Here we want to know what biaxial strain in the (001) plane brings the volume per atom of LiAl2Rh (Heusler) to 13.414 Å³, within a tolerance of 0.010 Å³. Each step is a calculation with PBEsol using SIESTA. Keep in mind that runs can only be done at the following settings: -1, 0, +1 and +2 %.

The first calculation, at 0 %, gives 13.503 Å³. So far the value is too high. Since stretching a crystal usually gives it more volume, the next setting should lie on the side this points to, so we try -1 %. It gives 13.420 Å³. Here the result matches the target of 13.414 Å³ within the tolerance, and the search ends.